Tuning the density of MgGeN2 (R3m) by biaxial strain in the (0001) plane

I ask at which biaxial strain in the (0001) plane the density of MgGeN2 (R3m) reaches 4.087 g/cm³, within 0.010 g/cm³, and answer it with optB88-vdW calculations in CP2K 2026.2. I can only run calculations at the following settings: -1.5, -0.75, 0, +0.75 and +1.5 %.

A first calculation at 0 % yields 4.138 g/cm³.

I next try +0.75 %, because the current value is too high and stretching a crystal usually lowers its density. The run gives 4.087 g/cm³. This result lies close enough to 4.087 g/cm³, and the search ends after two runs.